The task is to locate the biaxial strain in the (001) plane at which Pt5Se4 (P2_1/c) reaches a density of 12.982 g/cm³, with a tolerance of 0.030 g/cm³. Calculations were done with PBEsol in VASP. Runs are available only at -4.5, -3, -1.5 and 0 %.

Starting at −4.5 % yields 13.565 g/cm³. So far the value is too high, and stretching a crystal usually lowers its density. On that basis −1.5 % is next. Outcome: 13.161 g/cm³. On a linear estimate the target lies at about −0.2 %. Running at the nearest available setting, 0 %, yields 12.968 g/cm³. Since this is within tolerance, the search ends after three runs.

Run log, in chronological order:

```
strain (%)  density (g/cm³)
−4.5                 13.565
−1.5                 13.161
0                    12.968
```